One candidate at a time, the longitudinal speed of sound of 13 crystals that contain sodium is calculated with PBE in GPAW 26.7.0 until one comes to 5.45 km/s, within 0.08 km/s.

The table below lists the mean atomic mass already known for each candidate.

```json
[
  {"candidate": "NaYF4 (R-3m)", "mean atomic mass (u)": 31},
  {"candidate": "Na2TaNbO6 (P4/mmm)", "mean atomic mass (u)": 42},
  {"candidate": "Na4Ag2SbAs (Amm2)", "mean atomic mass (u)": 63},
  {"candidate": "Na2Li4CdCl8 (I4/mmm)", "mean atomic mass (u)": 31},
  {"candidate": "NaLiS (half-Heusler)", "mean atomic mass (u)": 21},
  {"candidate": "Na2LiGa3Se3S3 (P31m)", "mean atomic mass (u)": 50},
  {"candidate": "Na2NiF6 (Fm-3m)", "mean atomic mass (u)": 24},
  {"candidate": "NaSnP (P6_3mc)", "mean atomic mass (u)": 58},
  {"candidate": "Na3P (P6_3/mmc)", "mean atomic mass (u)": 25},
  {"candidate": "Na2YTe2F (Cmmm)", "mean atomic mass (u)": 68},
  {"candidate": "Na4I3Cl (Pm-3m)", "mean atomic mass (u)": 64},
  {"candidate": "Cs2NaGaF6 (Fm-3m)", "mean atomic mass (u)": 47},
  {"candidate": "NaLi2Ga3Se3S3 (P31m)", "mean atomic mass (u)": 48}
]
```

Earlier results for crystals that contain sodium show that those with a higher mean atomic mass mostly have a lower longitudinal speed of sound. This guides the choice.

For NaYF4, the first candidate, the longitudinal speed of sound comes out as 4.91 km/s. Too low. The next choice is Na3P, whose mean atomic mass is lower at 25 u. It yields 5.01 km/s. The value is below the target, so NaLiS comes next. Its mean atomic mass, 21 u, is lower, and its result is 5.43 km/s. This is the crystal sought, and the search ends.